Searching among crystals of four elements for a wanted minimum direct gap

Using WC in SIESTA, we calculate the minimum direct gap of one candidate at a time, looking among 12 crystals of four elements for one that gives 2.215 eV within 0.100 eV.

The table below lists the formation energy of each candidate, taken from earlier calculations.

```
candidate	structure	formation energy (eV/atom)
BaSrZr2O6	Fm-3m	-3.493
Li2Mg2CS	P4mm	-0.315
ZrHfSi2O8	I-4m2	-3.333
LaScAl2O6	Imm2	-3.408
ZnSnTeSe	P3m1	-0.216
BaCaTi2O6	Amm2	-3.328
Sr2HfPbO6	I4/m	-2.766
BaCaZr2O6	Amm2	-3.448
Mg3HgSeS3	P3m1	-1.121
NaNb2AgO6	R3	-2.282
NaLiBi2O6	R3	-1.233
Al2AgAsSe2	I-4m2	-0.518
```

Earlier results tell us something helpful about crystals of four elements: those with a higher formation energy mostly have a smaller minimum direct gap. We let this guide the search. The first candidate is NaNb2AgO6, and its minimum direct gap comes out as 1.831 eV. Since the value falls short, we look for a lower formation energy. BaCaTi2O6 has -3.328 eV/atom, and its result is 2.516 eV. A linear estimate from the last two results suggests a formation energy of about -2.868 eV/atom. Among the crystals still left, Sr2HfPbO6 is nearest, at -2.766 eV/atom. Its result is 2.059 eV. The search is now finished, and it has not found the crystal we were after. From the rule behind the search and the values computed so far, the formation energy should fall between -3.328 eV/atom and -2.766 eV/atom. Checking the remaining candidates shows that none of them is in this range. The nearest result came from Sr2HfPbO6, at 2.059 eV.